### V2CO (R-3m): finding the pressure that gives the wanted lattice parameter c

This page records a search for the pressure that brings the lattice parameter c of V2CO (R-3m) to 14.5539 Å (tolerance 0.0060 Å), using PBEsol in GPAW. The only settings available for runs are 0, 1.5, 3 and 6 GPa.

I started at 0 GPa, which gives 14.6102 Å.

The result so far is too high. Since pressure usually shortens the lattice parameters, I moved to 3 GPa, which gives 14.5528 Å.

That is within the tolerance, so the search ends here.